Screening crystals of three elements for a chosen minimum direct gap

Let's find a crystal among 11 crystals of three elements whose minimum direct gap is 2.422 eV, within 0.100 eV. We run Quantum ESPRESSO 7.5 with PBE on one candidate at a time. The crystal structures were relaxed beforehand with PBEsol, and these calculations start from those structures.

We don't have to calculate the mean atomic mass. It is already known for all candidates:

| candidate | structure | mean atomic mass (u) |
|---|---|---|
| ZrGeO4 | P-4m2 | 37.98 |
| CdSO4 | Cmcm | 34.74 |
| In3IBr2 | P-6m2 | 105.19 |
| Hf3TiO8 | Amm2 | 59.28 |
| In3BiO6 | R3 | 64.94 |
| AlGa3O6 | R3 | 33.21 |
| SrZrO3 | Cmcm | 45.37 |
| Zn3CdSe4 | Pm | 78.05 |
| WMoO6 | P2_1 | 46.97 |
| Sc3InN4 | R-3m | 38.21 |
| B2SbAs | P3m1 | 54.58 |

Earlier results give a useful rule for crystals of three elements: where the mean atomic mass is higher, the minimum direct gap is mostly smaller. We let this guide the choice.

1. First up is Hf3TiO8, with a minimum direct gap of 2.946 eV.
2. The result exceeds the target, so a higher mean atomic mass is needed. In3BiO6 has 64.94 u and gives 2.366 eV.

This is the one, so we stop the search here.